For NaYS2 (R-3m), we ask which share of S replaced by Se gives a volume per atom of 25.1 Å³, with a tolerance of 0.1 Å³, and answer it with r2SCAN runs in the unnamed code. Runs can be performed at 0, 33.3, 50, 83.3 and 100 %, but not at any intermediate setting.

Starting at 33.3 %, we obtain 23.6 Å³. That is below the target. A second run, at 0 %, gives 22.7 Å³ and shows the direction. Fitting a straight line to the last two runs gives about 89 %. Running at 83.3 %, the nearest setting, yields 25.1 Å³. The result falls within the tolerance, and no further runs are needed.